Among 14 crystals that contain zinc, the aim was to find one with a formation energy of -0.401 eV/atom within 0.030 eV/atom. The formation energy was calculated for one candidate at a time with LDA in Quantum ESPRESSO.

Values of the mean nearest-neighbour distance from earlier calculations are given for all candidates in the table that follows.

\begin{tabular}{lrr}
\hline
candidate & structure & mean nearest-neighbour distance (Å) \\
\hline
BaZn2AsP & P3m1 & 2.6018 \\
ZnHgS2 & R3m & 2.3468 \\
MgZn3CdS5 & R3m & 2.3226 \\
ZnAlCdAgS4 & I-4 & 2.3119 \\
Zn2IBr3 & P-6m2 & 2.5243 \\
Zn2HgS3 & P3m1 & 2.3221 \\
LaZn & CsCl type & 3.1527 \\
K2Zn3TeN2 & P6/mmm & 2.2770 \\
ZnAu3 & R-3m & 2.6974 \\
ScZnInO4 & R3m & 2.0040 \\
ZnPt5Si & P4/mmm & 2.5060 \\
MgZnHgTe3 & P3m1 & 2.6905 \\
ZnGa2Se4 & I-4 & 2.4034 \\
ZnCdHgS3 & P3m1 & 2.3973 \\
\hline
\end{tabular}

Earlier results for crystals that contain zinc had shown a tendency for those with a larger mean nearest-neighbour distance to have a higher formation energy as well, and the search made use of this.

A first calculation for ZnPt5Si yielded a formation energy of -0.481 eV/atom. The value was below the target. A crystal with a larger mean nearest-neighbour distance, Zn2IBr3 at 2.5243 Å, was calculated next and yielded -0.769 eV/atom. The result for Zn2IBr3 moved away from the target, against the rule of thumb, so the mean nearest-neighbour distance did not determine the outcome by itself. The search continued. Since the value fell short of the target, the next candidate had a larger mean nearest-neighbour distance. This was ZnAu3 (2.6974 Å), which gave -0.093 eV/atom. From the last two results, a straight line indicated a mean nearest-neighbour distance of about 2.6185 Å. Of the crystals not yet calculated, BaZn2AsP (2.6018 Å) was closest and gave -0.657 eV/atom. A straight line through the last two results placed the target at a mean nearest-neighbour distance of about 2.6452 Å. Of the remaining candidates, MgZnHgTe3 came closest (2.6905 Å) and gave -0.418 eV/atom. The calculation for MgZnHgTe3 gave -0.418 eV/atom, which met the target of -0.401 eV/atom.